Candidates: 11 copper-doped crystals. The maximum gap near the Fermi level of each is calculated in turn with PBEsol in the unnamed plane-wave code until one reaches 4.32 eV within 0.06 eV.

Distance to the site's neighbours for each candidate, from earlier calculations:

| candidate | crystal structure | defect | mean distance to neighbours (Å) |
|---|---|---|---|
| ZnCd3Te2S2 | Cmm2 | Cu-doped, cell of 32 atoms | 2.426 |
| ScTaPb2O6 | Amm2 | Cu-doped, cell of 40 atoms | 2.011 |
| BN | wurtzite | Cu-doped, cell of 48 atoms | 1.820 |
| MgWO4 | P2/c | Cu-doped, cell of 24 atoms | 2.075 |
| MnNiF4 | Cmmm | Cu-doped, cell of 24 atoms | 2.089 |
| Nb2O5 | C2/c | Cu-doped, cell of 42 atoms | 1.974 |
| ZnMoO4 | P2/c | Cu-doped, cell of 24 atoms | 2.067 |
| Pb7Te2S5 | C2/m | Cu-doped, cell of 28 atoms | 2.773 |
| MgPbO3 | R3c | Cu-doped, cell of 40 atoms | 2.083 |
| NaZnAs | P4/nmm | Cu-doped, cell of 24 atoms | 2.538 |
| Zr2InPd2Sb | I-42d | Cu-doped, cell of 24 atoms | 2.696 |

The choice of candidate follows a trend seen in earlier results for copper-doped crystals. There, a larger distance to the site's neighbours mostly comes with a smaller maximum gap near the Fermi level.

First run: Cu-doped MnNiF4, giving 0.60 eV.

The last value is too low. Moving to a smaller distance to the site's neighbours, the next candidate is Cu-doped BN, with 1.820 Å. It gives 4.35 eV.

This crystal meets the target of 4.32 eV within tolerance. The search ends after two runs.